### Search among crystals of space group Imma for a target volume per atom

The volume per atom is calculated with PBEsol in GPAW for one candidate at a time, until one of 10 crystals of space group Imma gives 10.90 Å³ within 0.70 Å³. Each candidate is listed below together with its known mean atomic mass.

| candidate | mean atomic mass (u) |
|---|---|
| MnFe2Co | 56 |
| ZrNbW | 123 |
| CuAgHg | 124 |
| AlGaS3 | 39 |
| YAlSe3 | 71 |
| Tl2BrCl | 131 |
| Sn | 119 |
| AlGaTe3 | 96 |
| AlGaSe3 | 67 |
| CdTiO3 | 42 |

Earlier results for crystals of space group Imma show that those with a higher mean atomic mass mostly have a larger volume per atom. This is used to guide the choice of candidates. Sn is calculated first, giving 26.69 Å³. The result is too high. CdTiO3, whose mean atomic mass is lower at 42 u, follows and gives 10.99 Å³. With two runs made in total, this crystal is identified as the one sought.